The question was what share of Ag replaced by Li brings the shear modulus of AgBr (rock salt) to 10.99 GPa, give or take 0.50 GPa. I searched for the answer with PET-OMAD-S in UPET 0.3.1. The settings available to me are 0, 25, 75 and 100 %, and nothing in between.

I started at 100 % and got 19.05 GPa. The value from my first run was too high, and that run had used the last setting available in that direction. That left one side only, so I tried 25 % and got 10.77 GPa.

That falls within the tolerance, so I did not need further runs. It took two runs in all. From an interpolation between the runs, I'd put the point of exactly 10.99 GPa at roughly 27.0 %.